### Na2S (antifluorite): adjusting pressure to reach a chosen minimum direct gap

Goal: find the pressure at which the minimum direct gap of Na2S (antifluorite) reaches 2.9 eV, within 0.1 eV. We run PBE calculations in CP2K 2026.2. We can run the calculations only at 0, 1.5, 3 and 6 GPa.

We begin with 0 GPa, which yields 2.4 eV. The value from the first run, at an end of the range, is too low. The search therefore continues on the remaining side with 3 GPa, and the result is 2.7 eV. A straight line through the last two runs reaches the target at about 5.0 GPa. The nearest available setting is 6 GPa, and it gives 3.0 eV. That lies close enough to 2.9 eV, and the search ends after three runs.